Finding the share of F replaced by Cl that gives BiF3 (ReO3 type) a wanted volume per atom

Question: what share of F replaced by Cl gives BiF3 (ReO3 type) a volume per atom of 27.7 Å³, within 0.8 Å³? Runs at several settings with r2SCAN in GPAW answer it. The calculations are limited to 0, 33.3, 66.7, 83.3 and 100 %, and no other settings are possible.

The first run, at 100 %, gives 39.2 Å³. First run: extreme setting, value too high. Only the settings on one side remain, so 66.7 % comes next. Result: 32.9 Å³. The linear estimate from the last two runs is about 39 %. The nearest setting that can be used is 33.3 %. It gives 27.7 Å³. Since this lies within the tolerance, the setting is accepted and the search ends.